Screening crystals of two elements for a target band gap

We search 12 crystals of two elements for one with a band gap of 2.42 eV (to within 0.20 eV), calculating candidates one by one with r2SCANh in the unnamed code.

From earlier calculations, the candidates have the following values of volume per atom.

| candidate | structure | volume per atom (Å³) |
|---|---|---|
| CaSe | rock salt | 26.1 |
| ZnS | zinc blende | 19.6 |
| CsCl | CsCl type | 35.4 |
| KBr | rock salt | 35.9 |
| PtS2 | CdI2 type | 18.7 |
| CdTe | zinc blende | 35.3 |
| SrCl2 | fluorite | 28.5 |
| RbBr | zinc blende | 57.9 |
| RbBr | rock salt | 41.5 |
| BaS | CsCl type | 28.2 |
| KBr | zinc blende | 50.2 |
| ZnSe | zinc blende | 22.7 |

Since earlier results for crystals of two elements mostly pair a larger volume per atom with a larger band gap, we choose candidates accordingly. RbBr (rock salt) comes first, and its band gap is 5.52 eV. The result is above the target. Next is ZnSe, with a smaller volume per atom of 22.7 Å³, giving 2.49 eV. This is the crystal we were after, which completes the search.